### Adjustment of biaxial strain in the (001) plane to set the density of SiO2 (C2/c)

This section determines, by PBE calculations in VASP, the biaxial strain in the (001) plane that brings the density of SiO2 (C2/c) to 2.229 g/cm³ within 0.005 g/cm³. The set of permitted settings is restricted to -2.25, -1.5, -0.75 and 0 %.

Starting at 0 %, the result is 2.133 g/cm³.

The setting −1.5 % is chosen next, since the value so far is too low and stretching a crystal usually lowers its density. The calculation at −1.5 % gives 2.199 g/cm³.

From the last two runs a linear estimate gives about −2.18 %, so the next run is at −2.25 %, the nearest setting to it. It returns 2.232 g/cm³.

The tolerance is met, and no further runs are needed. The search took three runs.